### Finding a crystal with the wanted effective hole mass among crystals of space group R3m that contain phosphorus

The aim is to find, among 11 crystals of space group R3m that contain phosphorus, one whose effective hole mass is 0.35 mₑ to within 0.01 mₑ. Each candidate is calculated in turn with PBEsol, using VASP. Below is the minimum direct gap of each candidate, as found in earlier calculations.

```
candidate   minimum direct gap (eV)
GaIn6P7                        0.45
Ga5As3P2                       0.83
AlGa3P4                        1.70
ZnInPTe                        0.48
Al8As5P3                       1.99
BaPH                           1.02
Al3Ga2P5                       1.94
ZnIn4P4S                       0.52
Ga4As3P                        0.68
AlGa6As3P4                     0.97
Ga7As3P4                       0.93
```

Earlier results for crystals of space group R3m that contain phosphorus show that those with a larger minimum direct gap mostly have a larger effective hole mass, which helps choose where to look next. To start, we calculate ZnIn4P4S and get 0.16 mₑ. Below the target. AlGa3P4 has a larger minimum direct gap, 1.70 eV, and gives 0.23 mₑ. That is too low, so a crystal with a larger minimum direct gap is next: Al8As5P3, whose minimum direct gap is 1.99 eV. It gives 0.35 mₑ. That fits the target of 0.35 mₑ, so this crystal is the answer.